Target: a band gap of 0.35 eV, give or take 0.03 eV. Candidates: 11 crystals that contain scandium. Method: PBEsol in GPAW 26.7.0, one crystal per run. The crystal structures were relaxed beforehand with rev-vdW-DF2, a different method from the one used here. Known beforehand, the mean atomic mass of the candidates:

| candidate | structure | mean atomic mass (u) |
|---|---|---|
| ScBN2 | P3m1 | 21 |
| ScGeSbTe4 | R3m | 107 |
| Sc3GeSbSe7 | P3m1 | 74 |
| ScGe2SbTe5 | P3m1 | 106 |
| Sc2GeSb2Te7 | P-3m1 | 108 |
| ScGeSb3Te7 | P3m1 | 115 |
| ScGe2SbS5 | P3m1 | 52 |
| Sc4GeTe7 | P-3m1 | 95 |
| ScB2P3 | Cmcm | 27 |
| ScGe2SbSe5 | P3m1 | 79 |
| ScFeCl6 | R3 | 39 |

Among crystals that contain scandium, a higher mean atomic mass has mostly gone with a smaller band gap in earlier results, so the search uses that.

Starting with ScBN2, we get a band gap of 2.18 eV. Too high, so we go to a higher mean atomic mass: Sc2GeSb2Te7 (108 u), which gives 0.00 eV. Join the last two results with a straight line and the target falls at a mean atomic mass near 94 u. We take Sc4GeTe7, with 95 u, and get 0.36 eV. That fits, so the search stops with this crystal after three runs.